**A search among crystals that contain titanium for a given bulk modulus**

We look for a crystal among 15 crystals that contain titanium whose bulk modulus is 193 GPa, to within 4 GPa. Each candidate is calculated in turn with rigid-ion Morse, using LAMMPS 22 Jul 2025. The table below gives the volume per atom of the candidates, as obtained in earlier calculations.

```
candidate           structure  volume per atom (Å³)
TiO2                   rutile                  10.5
TiGe2SnO8                Cmm2                  10.3
TiZn4SiO8               F-43m                  10.0
Zr2TiSiO8                 I-4                  10.5
MgTiO3                   C2/m                  11.4
Mg2Ti3SnO10                Cm                  12.0
Sc4Zr2TiO12               R-3                  11.7
TiSiSnO6                   P1                  15.2
BaTiO3       cubic perovskite                  12.8
SrCaTiSnO6               P4mm                  12.5
SrSc2TiO6                Imm2                  12.5
Ti2ZnNiO6                  R3                  10.4
Ba2CaTi3O9              P-3m1                  12.4
Zr2TiSiO8                Cmmm                  11.0
Sr3ZrTi2O9               Cmmm                  12.9
```

The choice of candidates is guided by earlier results for crystals that contain titanium, in which a larger volume per atom mostly came with a lower bulk modulus.

Starting with Mg2Ti3SnO10, we obtain a bulk modulus of 160 GPa. To bring the value up, we go to a smaller volume per atom. The candidate Zr2TiSiO8 (Cmmm), at 11.0 Å³, gives 266 GPa. A straight line through the last two results places the target at a volume per atom of about 11.7 Å³. The closest remaining candidate is Sc4Zr2TiO12 (11.7 Å³), which gives 221 GPa. The search ends here without a match. Based on the results so far and the rule that guided the search, the wanted crystal should have a volume per atom between 11.7 Å³ and 12.0 Å³, but none of the untried candidates falls in that range. The closest result came from Sc4Zr2TiO12, at 221 GPa.